Calculations with PBE in GPAW 26.7.0 seek the strain along [100] under uniaxial stress at which the uniaxial stress of Sr2TiTaO6 (P4/mmm) equals -5.42 GPa, within 1.00 GPa. Calculations are available only at -3, -1.5, +1.5 and +3 %.

A first calculation at -3 % yields -10.97 GPa. The result so far was too low. Since more stretching needs more tensile stress, the next run used +1.5 %. It gave 4.35 GPa.

A linear estimate from the last two runs puts the target near -1.4 %. The closest setting is -1.5 %, which gives -5.07 GPa. The result lies within the tolerance. No further runs were needed.